At what biaxial strain in the (001) plane does the Drude plasma energy of Ta (bcc) come to 9.132 eV (within 0.007 eV)? To find out, we ran PBE calculations in Elk. The crystal structures had been relaxed with PBEsol before these calculations. Runs can only be done at the following settings: -0.5, 0, +0.5 and +1 %.

Starting at +0.5 %, we get 9.032 eV. The value is too low, but one run does not show the direction. We try 0 % next and get 9.078 eV. The last two runs, joined by a straight line, point to about -0.59 %. So we take -0.5 %, the closest available setting, which gives 9.131 eV. With that, the result is inside the tolerance and no further runs are needed.